At which biaxial strain in the (100) plane does the strain normal to the plane of Si2GeN4 (Pm) come to 0.4 %, within 0.1 %? The following runs with PET-OMat-S in UPET 0.3.1 settle this. In this workflow the setting can take the values -1, -0.5, +0.5 and +1 % and nothing in between.

At +0.5 %, the first calculation gives −0.4 %. The next run uses −1 %. It was chosen because the value so far is too low and because a crystal that is stretched in a plane usually gets thinner across it. The result is 0.7 %. Drawing a straight line through the last two results, we expect the target near −0.59 %. We run the closest available setting, −0.5 %, and get 0.4 %. Since this is close enough to 0.4 %, within the tolerance, no further runs are needed. The search took three runs in total.